At what pressure does CdS (zinc blende) have a lattice parameter a of 5.8193 Å, within 0.0030 Å? This is determined by calculation, using Stillinger-Weber in LAMMPS 22 Jul 2025. Runs are limited to 0, 0.5, 1 and 2 GPa, and no intermediate settings are available.

The first run, at 0 GPa, gives 5.8350 Å. The value so far is too high. Since pressure usually shortens the lattice parameters, the next setting is 0.5 GPa, on the side this indicates. It gives 5.8193 Å. This is within tolerance of the target, so the search ends after two runs.